A search among crystals with the cubic perovskite structure for a chosen effective hole mass

The question was which of 8 crystals with the cubic perovskite structure has an effective hole mass of 0.175 mₑ, within 0.030 mₑ. The effective hole mass had to be calculated with HSE06 in VASP for one candidate at a time.

As a starting point, here are the minimum direct gaps of the candidates from earlier calculations.

| candidate | minimum direct gap (eV) |
|---|---|
| LiPbBr3 | 2.230 |
| TaAgO3 | 3.685 |
| CaSiO3 | 6.913 |
| LuGaO3 | 5.425 |
| CsPbBr3 | 2.311 |
| RbCdF3 | 6.782 |
| YGaO3 | 5.017 |
| SrSiO3 | 5.454 |

For crystals with the cubic perovskite structure, earlier results indicate that the effective hole mass is mostly larger where the minimum direct gap is larger. The choice of candidates followed this.

I began with TaAgO3, whose effective hole mass came out as 1.509 mₑ. That is too high, so I took a crystal with a smaller minimum direct gap next: LiPbBr3, with a minimum direct gap of 2.230 eV. It gave 0.157 mₑ. This is the crystal I was looking for, so the search ends here.